Task: find the biaxial strain in the (0001) plane at which VMo3Te8 (P-6m2) has a density of 7.31 g/cm³ ± 0.03 g/cm³, using rev-vdW-DF2 in VASP. Only -3, -1.5, 0, +1.5 and +3 % are available as settings for the runs.

A first calculation at −3 % yields 7.75 g/cm³. So far the result is too high, and stretching a crystal usually lowers its density. The search therefore moves to 0 % and obtains 7.45 g/cm³. From a straight line through the last two points, the target lies at about +1.4 %. At +1.5 %, the nearest available setting, the run gives 7.32 g/cm³. The result is close enough to 7.31 g/cm³, and the search ends here.

Below are the runs described above, in order of execution.

```
strain (%)  density (g/cm³)
−3                     7.75
0                      7.45
1.5                    7.32
```